Among 14 crystals of three elements, one with a mean nearest-neighbour distance of 1.715 Å, within 0.050 Å, is to be found. Candidates are calculated one at a time with PET-OMAD-S in UPET 0.3.1. The candidates, with their known mean atomic mass:

| candidate | structure | mean atomic mass (u) |
|---|---|---|
| Sn3TeSe2 | P2/m | 106.9 |
| Hf2W3N5 | R-3m | 97.9 |
| NbWO4 | P2_1/c | 56.8 |
| HfSiS4 | Cmmm | 55.8 |
| Cs2BrCl | P4/mmm | 95.3 |
| Ga3SbP2 | P3m1 | 65.5 |
| LiGaO2 | Pna2_1 | 27.2 |
| CoNiGe2 | Pmn2_1 | 65.7 |
| Zr3Sn3N8 | R3 | 53.0 |
| Cs2HfI6 | Fm-3m | 134.0 |
| Li3PO4 | Pnma | 14.5 |
| ScNbSe3 | R-3 | 75.0 |
| MgHgTe10 | C2/m | 125.1 |
| MgNi4S6 | R-3 | 41.0 |

Previous results for crystals of three elements indicate that a higher mean atomic mass mostly comes with a larger mean nearest-neighbour distance. Candidates were chosen with this in mind. MgHgTe10 is calculated first. Its mean nearest-neighbour distance comes out as 2.854 Å. Too high. Next comes Zr3Sn3N8, whose mean atomic mass is lower (53.0 u). Result: 2.052 Å. From a straight line through the two latest results, a mean atomic mass of about 22.7 u is expected to meet the target. LiGaO2, with 27.2 u, is nearest among the remaining ones. Result: 1.880 Å. Since the last value exceeds the target, a candidate with a lower mean atomic mass is chosen. Li3PO4 (14.5 u) gives 1.692 Å. The crystal sought has been found.